# Selection of a crystal with a chosen volume per atom from crystals of three elements

This search runs through 13 crystals of three elements to find a volume per atom of 16.91 Å³, allowing 0.60 Å³. Calculations with PBE in VASP are done for one crystal at a time.

The mean atomic mass of each candidate is already known and is listed below.

| candidate | mean atomic mass (u) |
|---|---|
| Rb3Na2Br5 (I4/mmm) | 70.2 |
| Hg7SeS6 (R3m) | 119.7 |
| CuAuBr2 (P3m1) | 105.1 |
| ZrAlCo (Amm2) | 59.0 |
| Fe4Cu17Pd7 (P4/mmm) | 73.2 |
| La2MgIn9 (P-3m1) | 111.3 |
| Ni2RuSi6 (Immm) | 43.0 |
| CaMgO2 (Fd-3m) | 24.1 |
| LaYO3 (Pnma) | 55.2 |
| LiCoF4 (I4_1/amd) | 23.6 |
| Zn4Bi2S (P4/mmm) | 101.6 |
| FeCo2Se4 (C2/m) | 69.9 |
| Sc2BN3 (C2/m) | 23.8 |

The choice is guided by earlier results for crystals of three elements. In these, a higher mean atomic mass mostly accompanies a larger volume per atom. For the first candidate, Sc2BN3, the calculated volume per atom is 10.65 Å³. This is too low, so a crystal with a higher mean atomic mass is next: LaYO3, with 55.2 u. It gives 15.47 Å³. A straight line through the two most recent points reaches the target at a mean atomic mass of roughly 64.6 u. The nearest candidate left is FeCo2Se4, at 69.9 u, and its result is 16.64 Å³. This is the crystal sought. The search ends after three runs.